# Locating the pressure at which La2AlAs3 (P-6m2) attains a required density

This section describes a search for the pressure at which the calculated density of La2AlAs3 (P-6m2) equals 5.881 g/cm³ within 0.008 g/cm³. All runs used PBEsol as implemented in VASP 6.6.1. Runs are available at 0, 0.5, 1, 1.5 and 2 GPa and at no other settings.

We began at 2 GPa, which yields 5.936 g/cm³. The value obtained so far is too high. Since pressure raises the density, the next run was made at 1.5 GPa, which gives 5.896 g/cm³.

This moves towards the target but does not reach it. Continuing in the same direction to 0.5 GPa yields 5.813 g/cm³. As the target falls between the results for 0.5 GPa and 1.5 GPa, the next run was placed at 1 GPa. The value obtained is 5.855 g/cm³. Although the target of 5.881 g/cm³ is bracketed by the results for the adjacent settings 1 GPa and 1.5 GPa, both lie outside the tolerance. Of the two, 1.5 GPa gives the closer value, 5.896 g/cm³. Linear interpolation suggests that the target would be reached at roughly 1.32 GPa.

The runs discussed in this section are tabulated below in order of execution.

| pressure (GPa) | density (g/cm³) |
|---|---|
| 2 | 5.936 |
| 1.5 | 5.896 |
| 0.5 | 5.813 |
| 1 | 5.855 |